The aim here is to find the share of Pt replaced by Au at which Pt (fcc) has a maximum zone-centre vibration frequency of 193 cm⁻¹, to within 2 cm⁻¹. The runs were done with PBEsol in VASP. Bear in mind that we can only look at 0, 25, 50, 75 and 100 %, since those are the settings for which runs can be done here.

At 50 %, the starting point, the result is 177 cm⁻¹.

This falls short of the target, but a single run cannot tell which way to go. A second run at 75 % gives 163 cm⁻¹.

A straight-line estimate through the last two runs lands at about 21 %. Since 25 % is the nearest available setting, that was run next, giving 186 cm⁻¹.

From the last two runs, a linear estimate places the target at about 10 %. At 0 %, the closest available setting, the result is 193 cm⁻¹.

That is close enough to the target of 193 cm⁻¹, and the search ends.

The following table gathers the runs described above, listed in the sequence in which they were made.

<table>
<tr><th>share replaced (%)</th><th>max. vibration at Γ (cm⁻¹)</th></tr>
<tr><td>50</td><td>177</td></tr>
<tr><td>75</td><td>163</td></tr>
<tr><td>25</td><td>186</td></tr>
<tr><td>0</td><td>193</td></tr>
</table>